The question is at which biaxial strain in the (10-10) plane the band gap of LiAsF6 (R-3) comes to 4.974 eV, within 0.005 eV. It is settled by PBE calculations run in VASP 6.6.1. Calculations are available at 0, +1, +2 and +3 % and at no other settings.

Run one is at 0 % and gives 5.014 eV. The first run used an extreme setting and gave a value that is too high, so only settings on one side remain. Next is +1 %, which gives 4.976 eV. Close enough to 4.974 eV, and the search stops here.